Calculations with PBE in ABINIT were run for Li2GeTeO6 (R3) to find the biaxial strain in the (0001) plane giving a band gap of 1.739 eV, within 0.009 eV. Runs were limited to -1, 0, +1 and +2 %, and the answer was sought among these settings only.

At +2 %, the first calculation gave 1.621 eV. The opening run sat at one end of the range of settings, and its result was too low. That left settings on one side only, and the run at 0 % that followed gave 1.745 eV. The value fell within the tolerance around the target of 1.739 eV, which ended the search. Interpolation between the runs placed the exact value of 1.739 eV at about +0.10 %.